**Tuning the volume per atom of BeTe (zinc blende) by biaxial strain in the (001) plane**

At which biaxial strain in the (001) plane does the volume per atom of BeTe (zinc blende) come to 21.532 Å³, within 0.040 Å³? We answer this with calculations using PBEsol+D3 in GPAW 26.7.0. Runs are possible only at -1.6, -0.8, 0, +0.8 and +1.6 %, and the search therefore stays within this set.

We start at +0.8 % and obtain 21.904 Å³.

The current value is too high. Since stretching a crystal usually gives it more volume, the search moves to -0.8 %, which gives 21.504 Å³.

The value falls within the tolerance. We stop the search.